At which biaxial strain in the (11-20) plane does the band gap of AlInO3 (R3c) reach 2.06 eV, within 0.02 eV? Calculations with PBEsol in VASP 6.6.1 answer this. Runs can be performed at 0, +1.5, +3 and +4.5 % and at no other setting.

First run: 0 %, with 2.40 eV. With the first run at an extreme setting giving too high a value, the search can continue on one side only. It continues with +3 %, which gives 2.19 eV. A linear estimate from the last two runs puts the target near +4.9 %. The closest setting available is +4.5 %, which gives 2.07 eV. The result is within the tolerance, so the search stops here, after three runs.